## Finding the biaxial strain in the (010) plane at which Ta2VW3C6 (Cm) reaches a given mean nearest-neighbour distance

At what biaxial strain in the (010) plane does the mean nearest-neighbour distance of Ta2VW3C6 (Cm) reach 2.1630 Å, to within 0.0010 Å? We answer this with calculations using r2SCAN in VASP. Runs are available only at -3, -2, -1 and 0 %, and no intermediate settings may be used.

Starting at -1 %, we find 2.1779 Å.

So far the value is too high. Since stretching a crystal usually moves its atoms apart, the next setting should lie on the side that corrects this, and we therefore try -3 %, which gives 2.1634 Å. Since this is close enough to the target of 2.1630 Å, no further runs are needed.